We search among 13 films with (110) faces that contain silicon for one with a surface energy of 2.71 J/m² within 0.07 J/m², computing one candidate after the other with PBEsol in the unnamed plane-wave code.

From earlier calculations we already know the mean nearest-neighbour distance of every candidate. The table collects these values.

| candidate | crystal structure | film | mean nearest-neighbour distance (Å) |
|---|---|---|---|
| HfPtSi(110) | Pnma | 8.3 Å | 2.48 |
| IrRuSiGe(110) | P4mm | 4.1 Å | 2.52 |
| TiRu2Si(110) | Heusler | 18.9 Å | 2.54 |
| NiSi(110) | Pnma | 4.2 Å | 2.26 |
| Co3Ru2Si5(110) | P4/mmm | 6.1 Å | 2.37 |
| Sc2Si2O7(110) | C2/m | 5.1 Å | 1.71 |
| Sr2HfSiO6(110) | Fm-3m | 10.9 Å | 1.96 |
| MnFePdSi(110) | F-43m | 8.2 Å | 2.43 |
| TiNbSi4(110) | F222 | 6.2 Å | 2.44 |
| NbNiSi(110) | half-Heusler | 6.0 Å | 2.37 |
| SiO2(110) | rutile | 14.8 Å | 1.74 |
| Y2Si2O7(110) | C2/m | 5.4 Å | 1.73 |
| K2SiF6(110) | Fm-3m | 11.4 Å | 1.94 |

Earlier results for films with (110) faces that contain silicon show that those with a larger mean nearest-neighbour distance mostly have a higher surface energy. We use this to guide the choice.

Sr2HfSiO6(110) comes first. Its surface energy is 2.43 J/m². Too low, so we turn to a larger mean nearest-neighbour distance and pick Co3Ru2Si5(110) (2.37 Å). The result is 1.38 J/m². Co3Ru2Si5(110) goes against the rule of thumb and moves away from the target. The mean nearest-neighbour distance alone does not decide, and we go on. Since the value is too low, we choose TiRu2Si(110), with a larger mean nearest-neighbour distance of 2.54 Å, and obtain 2.76 J/m². This meets the target 2.71 J/m², so this crystal is the one we look for. The search ends after three runs.